Target: a maximum zone-centre phonon frequency without LO shift of 189.6 cm⁻¹ ± 0.5 cm⁻¹ for SnTeSe (single layer). Setting varied: biaxial strain in its plane. Method: MACE-MPA-0 in MACE. Runs are available only at 0, +1.2, +2.4 and +3.6 %.

At 0 %, the starting point, the result is 193.0 cm⁻¹.

The starting run, at the edge of the range, returned a value above the target. This leaves settings on a single side. The run with +1.2 % follows and yields 189.6 cm⁻¹. This meets the target of 189.6 cm⁻¹ within the allowed deviation. No further runs are needed.